Which of these 12 crystals that contain gold has a formation energy of -0.6164 eV/atom, within 0.0800 eV/atom? We find out by calculating one candidate after another with PBEsol in VASP.

The mean atomic mass of every candidate is already known:

| candidate | mean atomic mass (u) |
|---|---|
| EuAu3 (Fm-3m) | 185.7 |
| ZnInAuO4 (R3m) | 63.0 |
| LaAuO2 (Pnnm) | 92.0 |
| Gd2AuSn4 (P-4m2) | 140.9 |
| Au12Pb3Sb (Fmm2) | 194.2 |
| Au4Pt (R-3m) | 196.6 |
| Nb2AuBiO6 (Pmm2) | 68.8 |
| InAuSi (I4mm) | 113.3 |
| Zr5AuSn3 (P6_3/mcm) | 112.1 |
| AuPt3 (Cmmm) | 195.6 |
| LuAu2B2C (I4/mmm) | 100.4 |
| Cu2AuPd6Sn3 (Pmmm) | 109.9 |

For crystals that contain gold, earlier results point one way: a higher mean atomic mass mostly comes with a higher formation energy. The choice of candidate follows this.

LaAuO2 first. Its formation energy is -2.1185 eV/atom. Since that is too low, we pick a crystal with a higher mean atomic mass, namely Au12Pb3Sb at 194.2 u. It gives -0.0020 eV/atom. Since that is too high, we pick a crystal with a lower mean atomic mass, namely Gd2AuSn4 at 140.9 u. It gives -0.5994 eV/atom. So this is the crystal we were looking for.